We looked for the share of Si replaced by B that brings the lattice parameter b of Si3C2 (Cm) to 3.0612 Å (tolerance 0.0040 Å), calculating with PBEsol in the unnamed code. We can carry out calculations at 0, 4.17, 8.33 and 16.67 %, and at no other settings.

The first run, at 8.33 %, gives 3.0921 Å. The value lies above the target, so a second point at 4.17 % was calculated to fix the direction. It gives 3.1187 Å.

A straight line through the last two runs reaches the target at about 13.2 %. The nearest available setting is 16.67 %, which gives 3.0626 Å. That meets the tolerance, and the search finishes after three runs.

The table below summarises each run in turn, in the order carried out.

```
share replaced (%)   b (Å)
8.33                3.0921
4.17                3.1187
16.67               3.0626
```